# Finding the biaxial strain in the (001) plane that gives FeCoB (Ima2) a chosen strain normal to the plane

To find where the strain normal to the plane of FeCoB (Ima2) equals 0.85 % within 0.10 %, we vary the biaxial strain in the (001) plane and calculate each setting with MACE-MPA-0 in MACE. We compute this quantity only at -1.6, -0.8, +0.8 and +1.6 %.

At −0.8 %, the calculation yields 0.51 %. With the current value too low, we turn to −1.6 %, because a crystal that is stretched in a plane usually gets thinner across it. This run yields 1.04 %. Neither −1.6 % nor −0.8 % yields a result within the tolerance, although the target of 0.85 % lies between them. We report −1.6 % as the closest, with 1.04 %, and a straight line through both results meets the target at about −1.31 %.